### Finding a target band gap among crystals of four elements

This entry follows a search among 12 crystals of four elements for a band gap of 0.47 eV, to within 0.05 eV. Each candidate was calculated in turn with PBE in VASP.

The table lists the formation energy of the candidates, as obtained in earlier calculations.

```
candidate	structure	formation energy (eV/atom)
Ti2CoNiSi2	P2_1/m	-0.82
TiTa2RuO8	P2/m	-2.41
Al4W4BiSb3	Imm2	0.21
CaTiAl2O6	R32	-2.87
HfFe5Ge2Sn2	Cm	-0.04
MnZnCrAl9	P-6m2	-0.02
GaFeSb2O6	R3	-1.34
La2SnPbO6	I4/m	-2.22
Nb2PbAs2O9	I4/mmm	-1.78
YSc4GaN6	P2/m	-1.49
HfTiGe2O8	Cmmm	-2.42
ZrTa2NbO8	P-4m2	-2.58
```

Within crystals of four elements, the formation energy and the band gap have mostly moved in opposite directions in earlier results: a higher formation energy, a smaller band gap. That helps decide where to look.

The search begins with HfTiGe2O8, which gives 1.35 eV. The result lies above the target. We therefore moved to a higher formation energy and tried Ti2CoNiSi2 (-0.82 eV/atom), which gives 0.00 eV. A linear estimate from the last two results points to a formation energy near -1.38 eV/atom. The closest remaining candidate is GaFeSb2O6, at -1.34 eV/atom, which yields 0.65 eV. After three runs, the search stops without a match. Going by the results so far and the rule that guided the search, the crystal we want should have a formation energy between -1.34 eV/atom and -0.82 eV/atom, but none of the candidates not yet computed falls in that range. The closest result came from GaFeSb2O6, at 0.65 eV.